Search among crystals that contain niobium for a crystal with a given formation energy

Among 10 crystals that contain niobium, we look for one with a formation energy of -0.204 eV/atom within 0.030 eV/atom, calculating candidates one at a time with WC in GPAW. The table lists the mean nearest-neighbour distance of each candidate from previous calculations.

| candidate | mean nearest-neighbour distance (Å) |
|---|---|
| TaNbC (P3m1) | 2.18 |
| NbRhSi (half-Heusler) | 2.54 |
| HfTiNb2Ge8 (C222) | 2.64 |
| NbPt (CsCl type) | 2.79 |
| NbNiSi (half-Heusler) | 2.43 |
| Nb3Al (Pm-3n) | 2.65 |
| NbAl5 (P6_322) | 2.79 |
| TiNb (CsCl type) | 2.79 |
| NbCu (CsCl type) | 2.68 |
| Nb3Os (Pm-3n) | 2.63 |

Earlier results for crystals that contain niobium show that those with a larger mean nearest-neighbour distance mostly have a higher formation energy, which guides the choice. First, Nb3Os is calculated, giving -0.262 eV/atom. This is too low, so a crystal with a larger mean nearest-neighbour distance follows: NbCu (2.68 Å), which gives 0.186 eV/atom. A straight line through the last two results puts the target at a mean nearest-neighbour distance of about 2.64 Å. Of those left, HfTiNb2Ge8 (2.64 Å) comes nearest and gives -0.468 eV/atom. From the last two results, a straight line suggests a mean nearest-neighbour distance of about 2.66 Å. Nb3Al, with 2.65 Å, is nearest among the rest and gives -0.184 eV/atom. This result is within tolerance of the target, so this is the crystal sought.